Target: a band gap of 2.340 eV for GeO2 (rutile), within 0.030 eV. Parameter: pressure. Method: r2SCAN in GPAW 26.7.0. Structures were taken from a prior relaxation with PBEsol. Calculations are available only at the following settings: 0, 2.5, 5, 7.5 and 10 GPa.

At 0 GPa, the calculated value is 2.209 eV. The first run used a setting at one end of the range, and its result was too low. Only settings on one side of it remain, so 2.5 GPa is run next. It gives 2.344 eV. The deviation from the target is within the tolerance, which ends the search. Interpolated between the calculated settings, the point at which the value equals 2.340 eV lies at about 2.43 GPa.